### Adjusting biaxial strain in the (100) plane to reach a chosen strain normal to the plane in HfNb2VN4 (P2/m)

Task: find the biaxial strain in the (100) plane at which the strain normal to the plane of HfNb2VN4 (P2/m) reached -0.746 %, within 0.200 %. Calculations were run with LDA in VASP 6.6.1. Settings available for the runs: -1.6, -0.8, +0.8 and +1.6 %. Nothing in between could be run.

Run 1 was made at +1.6 % and gave -1.645 %. Result too low. Because a crystal that is stretched in a plane usually gets thinner across it, the search moved to -0.8 %, which returned 0.888 %.

From a straight line through the last two points, the target lay at about +0.75 %. At +0.8 %, the nearest available setting, the result was -0.838 %. The search ended here, since the result was inside the tolerance. Total: three runs.